This search looks for the share of S replaced by Te that gives Li2S (antifluorite) a bulk modulus of 36 GPa ± 1 GPa. The runs are made with PBEsol in VASP. The available settings are limited to 0, 25, 75 and 100 %.

At 0 %, the first calculation gives 43 GPa. At the extreme setting of the first run, the value is too high. This leaves settings on one side only. The search moves to 75 %. It gives 30 GPa. Joined by a straight line, the last two runs reach the target at about 40 %. So the next run is at 25 %, the nearest setting available. It gives 37 GPa. The result is close enough to the target. No further runs are needed.